Using HSE06@PBE in GPAW, we look for the biaxial strain in the (001) plane at which the band gap of InP (zinc blende) comes to 1.044 eV, with a tolerance of 0.008 eV. For the geometry, we rely on a prior relaxation with PBE. Only the settings -1, -0.5, 0, +0.5 and +1 % are open to us for calculations.

At 0 %, our first run yields 1.104 eV.
This is too high, and one run does not show which way to move, so we make a second run at +1 %. It gives 0.979 eV.
Drawing a straight line through the last two results, we place the target at about +0.48 %. At +0.5 %, the nearest setting we can use, the result is 1.042 eV.
The result falls within the tolerance, so no further run is needed.

The following table summarises each run of this search in the order it takes place.

| strain (%) | band gap (eV) |
|---|---|
| 0 | 1.104 |
| 1 | 0.979 |
| 0.5 | 1.042 |